**Tuning the volume per atom of CsHgAs3O6 (R3) by varying the biaxial strain in the (0001) plane**

The task is to find the biaxial strain in the (0001) plane at which CsHgAs3O6 (R3) has a volume per atom of 19.8 Å³, within 0.1 Å³. For this, calculations are made with r2SCAN in VASP 6.6.1. Calculations can be run only at the following settings: -1, 0, +1 and +2 %.

A value of 20.1 Å³ is found in the first run, which is made at 0 %.

So far the result is too high. It is known that stretching a crystal usually gives it more volume. Accordingly, -1 % is tried next, and 19.7 Å³ is obtained.

The required accuracy has been reached, and the search is finished with two runs.

If the runs are interpolated, exactly 19.8 Å³ would be reached at about -0.75 %.